Which of 11 crystals of the CsCl type that contain oxygen comes to a lattice parameter a of 3.1541 Å, within 0.0200 Å, is found by calculating the candidates one after another with PBEsol in VASP.

The mean atomic mass needs no new calculation, since it is known for every candidate. Here it is.

| candidate | mean atomic mass (u) |
|---|---|
| ZnO | 40.69 |
| LaO | 77.45 |
| PbO | 111.60 |
| MgO | 20.15 |
| SiO | 22.04 |
| ClO | 25.72 |
| CuO | 39.77 |
| AgO | 61.93 |
| SnO | 67.35 |
| CaO | 28.04 |
| SrO | 51.81 |

For crystals of the CsCl type that contain oxygen, earlier results suggest a useful rule: where the mean atomic mass is higher, the lattice parameter a is mostly larger too. This helps decide which candidate to try.

Starting with LaO, we find a lattice parameter a of 3.1066 Å. Too low, so we move to a higher mean atomic mass. The choice is PbO, whose mean atomic mass is 111.60 u, and its result is 3.1582 Å. The value now falls within the accepted range around the target, so this is the crystal the search was after.